### Matching a wanted ionisation energy across films with (11-20) faces that contain sulfur

The task: find one of 9 films with (11-20) faces that contain sulfur whose ionisation energy is 5.36 eV, within 0.03 eV. We calculate candidates one by one with PBE+D3 in CP2K. The crystal structures come from an earlier relaxation with PBE.

Earlier calculations give the band gap of each candidate. The table lists them.

| candidate | crystal structure | film | band gap (eV) |
|---|---|---|---|
| Cd5Te4S(11-20) | R3m | 6.9 Å | 1.519 |
| Zn6Cd2TeS7(11-20) | – | 8 Å, Te at the surface | 2.262 |
| Zn6Cd2SeS7(11-20) | – | 8 Å, Se at the surface | 2.247 |
| Zn6Cd2S7O(11-20) | – | 8 Å, O at the surface | 1.942 |
| CdS(11-20) | wurtzite | 10.5 Å | 1.718 |
| Zn3CdS4(11-20) | – | 8 Å, S at the surface | 2.280 |
| Cd5Te2Se2S(11-20) | R3m | 6.7 Å | 1.487 |
| La2SO2(11-20) | P-3m1 | 6.1 Å | 2.167 |
| NaLiAl2S4(11-20) | P3m1 | 9.6 Å | 2.233 |

We draw on earlier results for films with (11-20) faces that contain sulfur. In these, a larger band gap mostly means a higher ionisation energy. That steers the choice. The first candidate is NaLiAl2S4(11-20). Its ionisation energy comes out as 5.83 eV. This is too high. So we pick a crystal with a smaller band gap: Zn6Cd2S7O(11-20), with 1.942 eV. It gives 5.97 eV. Here the guide does not hold. Zn6Cd2S7O(11-20) moves away from the target, so the band gap is not the whole story. We go on. We need a lower value, so we move to a smaller band gap. CdS(11-20) has 1.718 eV and gives 6.06 eV. The result for CdS(11-20) moves away from the target. This goes against the rule of thumb. So the band gap is not all that counts. The search goes on. We need a lower value, so we move to a smaller band gap. Cd5Te2Se2S(11-20) has 1.487 eV and gives 5.36 eV. That matches the target of 5.36 eV, and we stop here after four runs.